## Biaxial strain in the (100) plane and the band gap of SnSe (Pnma)

The aim is to find the biaxial strain in the (100) plane at which the band gap of SnSe (Pnma) reaches 0.651 eV, within 0.010 eV. Calculations with rev-vdW-DF2 in Quantum ESPRESSO are used to answer this. Because the runs were restricted to -1.2, 0, +1.2 and +2.4 %, intermediate settings are not considered here.

A first calculation is made at +2.4 % and gives 0.731 eV.

Because the opening run at the extreme end of the range already produced a value above the target, the search could move in one direction only. At +1.2 % the result was 0.654 eV. That value is acceptable, and the search is complete.